## Finding the strain along [111] under uniaxial stress that gives NaCl (rock salt) its target minimum optical phonon frequency

For NaCl (rock salt), we are looking for the strain along [111] under uniaxial stress that gives a minimum optical phonon frequency of 142.94 cm⁻¹ within 0.50 cm⁻¹. Each run is a PBE+D3 calculation in Quantum ESPRESSO. For now, the set of settings we can run is limited to -3, -1.5, +1.5 and +3 %.

First up is the run at -3 %, which gives 152.11 cm⁻¹.
A value that is too high from the very end of the range narrows things down to one side. Our next run therefore used +1.5 %, and it returned 146.77 cm⁻¹.
From the last two points, a straight line hits the target at roughly +4.7 %. The closest setting on offer is +3 %, with a result of 142.78 cm⁻¹.
We are now within the tolerance of the target, so no further runs are needed. In total the search took three runs.